Among 12 lanthanum-doped crystals that contain oxygen, a crystal is sought whose change in volume per atom is 0.83 %, within 0.20 %. Each candidate is calculated in turn with r2SCAN, using the unnamed plane-wave code. The distance to the site's neighbours of every candidate is known from previous calculations and is tabulated as follows.

```
candidate   crystal structure                      defect  mean distance to neighbours (Å)
BaTe2O6                  Cmcm  La-doped, cell of 36 atoms                            2.824
WO3                    P4/nmm  La-doped, cell of 32 atoms                            2.330
Sr2NiTeO6                I4/m  La-doped, cell of 50 atoms                            2.623
BaSrTi2O6                  Cm  La-doped, cell of 40 atoms                            2.723
Ba2Nb5O9               P4/mmm  La-doped, cell of 32 atoms                            2.857
Mg2Zn3CdO6                 Cm  La-doped, cell of 36 atoms                            2.269
SrSc2O4                  Cmcm  La-doped, cell of 42 atoms                            2.474
Ba2AlOsO6               Fm-3m  La-doped, cell of 30 atoms                            2.721
BaZrO3                 I4/mcm  La-doped, cell of 30 atoms                            2.337
BaBiO3                   C2/m  La-doped, cell of 30 atoms                            2.460
Ca2NbBiO6                Amm2  La-doped, cell of 40 atoms                            2.372
ThGeO4               I4_1/amd  La-doped, cell of 36 atoms                            2.481
```

The choice is guided by earlier results for lanthanum-doped crystals that contain oxygen: in these, a larger distance to the site's neighbours mostly accompanies a smaller change in volume per atom.

The search begins with La-doped BaZrO3. Its change in volume per atom is calculated as 3.94 %. As the value is above the target, La-doped Sr2NiTeO6 is tried next, having a larger distance to the site's neighbours (2.623 Å). It yields 0.85 %. With the target at 0.83 %, this result is close enough, and the search concludes with this crystal.